## Crystals of three elements: screening by maximum zone-centre phonon frequency without LO shift

The maximum zone-centre phonon frequency without LO shift of 11 crystals of three elements is calculated one by one with PET-OMAD-S in UPET until one comes to 652.6 cm⁻¹ within 20.0 cm⁻¹.

The table lists the mean nearest-neighbour distance of every candidate, taken from earlier calculations.

| candidate | mean nearest-neighbour distance (Å) |
|---|---|
| Zn5TeSe4 (Imm2) | 2.4566 |
| AlSn2N (P6_3/mmc) | 2.5666 |
| TiZnO3 (R-3) | 1.8973 |
| Ti2Al5Mo (P4/mmm) | 2.7233 |
| TlPbI3 (cubic perovskite) | 3.3415 |
| InTlTe2 (I4/mcm) | 3.0081 |
| Cd2SeS (P3m1) | 2.5526 |
| NbVC (P3m1) | 2.0784 |
| YInCu2 (Heusler) | 2.8312 |
| Hf5Pt3Si8 (Pm) | 2.5156 |
| AlCu2Ag2 (I4mm) | 2.5697 |

In earlier results for crystals of three elements, those whose mean nearest-neighbour distance is larger mostly have a lower maximum zone-centre phonon frequency without LO shift. The selection follows this rule, restricted to crystals of three elements.

The search begins with TlPbI3, whose maximum zone-centre phonon frequency without LO shift comes out at 91.8 cm⁻¹.

This is too low, so a crystal with a smaller mean nearest-neighbour distance is next: NbVC, with 2.0784 Å. It gives 644.7 cm⁻¹.

This crystal is the one sought, and the search ends after two runs.